# Selecting among crystals that contain germanium by band gap

This section follows a search through 11 crystals that contain germanium for a band gap of 6.0 eV, with a tolerance of 0.2 eV, where each candidate was calculated in turn with HSE06@PBE in GPAW 26.7.0. The crystal structures used here had been relaxed beforehand with PBEsol.

The following table gives the known mean atomic mass of each candidate.

<table>
<tr><th>candidate</th><th>structure</th><th>mean atomic mass (u)</th></tr>
<tr><td>Si3Ge</td><td>C2/m</td><td>39</td></tr>
<tr><td>Li2GePbS4</td><td>I-4</td><td>53</td></tr>
<tr><td>YTaGe2O8</td><td>I-4m2</td><td>45</td></tr>
<tr><td>Si4Ge3SnC8</td><td>R3m</td><td>34</td></tr>
<tr><td>Li4SiGeO6</td><td>Cm</td><td>19</td></tr>
<tr><td>Ge2SnPbBi4Te10</td><td>P1</td><td>144</td></tr>
<tr><td>ZrGeO4</td><td>Cmmm</td><td>38</td></tr>
<tr><td>ZrGeO4</td><td>C2/m</td><td>38</td></tr>
<tr><td>GeSnF4</td><td>C222_1</td><td>45</td></tr>
<tr><td>Si2GeN4</td><td>I-42d</td><td>26</td></tr>
<tr><td>Si2GeSnO8</td><td>Cmm2</td><td>31</td></tr>
</table>

Earlier results for crystals that contain germanium show that those with a higher mean atomic mass mostly have a smaller band gap, and this guided the choice of candidates.

For Si4Ge3SnC8, the first candidate, the calculated band gap is 2.1 eV.

The value is too low, which points to a crystal with a lower mean atomic mass, and Li4SiGeO6, whose mean atomic mass is 19 u, yields 6.1 eV.

The value is close enough to 6.0 eV to identify this crystal as the one sought, after two runs.